Among 12 crystals of space group P4/mmm that contain silver, we want the one that reaches a transverse speed of sound of 1.14 km/s, within 0.08 km/s. We compute the transverse speed of sound with PBE in the unnamed plane-wave code, one crystal after another.

The table below collects the mean nearest-neighbour distance of each candidate, as earlier calculations give it.

```
candidate	mean nearest-neighbour distance (Å)
CaLa2CdAg4	3.191
NiAg	2.711
LaTi2AgO6	2.102
TiAg2MoO6	2.061
La2TlCdAg4	3.137
ZnAgPt2	2.711
KTa2AgO6	2.167
Cu2AgSn	2.789
Cd2AgCCl	2.450
InCu2Ag	2.779
NaSc2AgTe4	2.972
InNi2Ag	2.712
```

Among crystals of space group P4/mmm that contain silver, a larger mean nearest-neighbour distance mostly goes with a lower transverse speed of sound, judging by earlier results. That guides our choice here.

First up is ZnAgPt2. It comes out at 1.83 km/s.

The result is above the target, so we go for a larger mean nearest-neighbour distance. With La2TlCdAg4, at 3.137 Å, we get 1.11 km/s.

This crystal meets 1.14 km/s, and we need to look no further.